# Finding the biaxial strain in the (001) plane that gives AlCuSe2 (I-42d) a target band gap

For AlCuSe2 (I-42d), the biaxial strain in the (001) plane giving a band gap of 2.32 eV within 0.02 eV is sought through HSE06 calculations in VASP. Before the present calculations, each structure was relaxed with PBEsol. The accessible settings are limited to -1.5, 0, +1.5 and +3 %.

A first calculation at 0 % returns 2.27 eV. This is too low, and one run does not indicate the direction, so a second run at -1.5 % follows. It gives 2.35 eV. The search ends without a match. Results for -1.5 % and 0 %, which are adjacent settings, bracket the target of 2.32 eV, but both fall outside the tolerance. Of the two, -1.5 % comes closest at 2.35 eV. Linear interpolation places the target near -0.9 %.